Our goal here: a pressure of 1.7 GPa for Sn (Pm-3m), within 0.5 GPa, by choosing the right volume per atom. All runs are done with BLYP in VASP. The settings we are able to run are 28.131, 29.409, 30.688, 31.966, 34.524 and 35.803 Å³, and no others.

Starting at 31.966 Å³, we obtain 0.0 GPa. The result so far is too low. Since a smaller volume means a higher pressure, the next run uses 30.688 Å³, which gives 1.8 GPa. This is within the tolerance of the target, so the search stops here. For the record, interpolation between runs gives about 30.76 Å³ for exactly 1.7 GPa.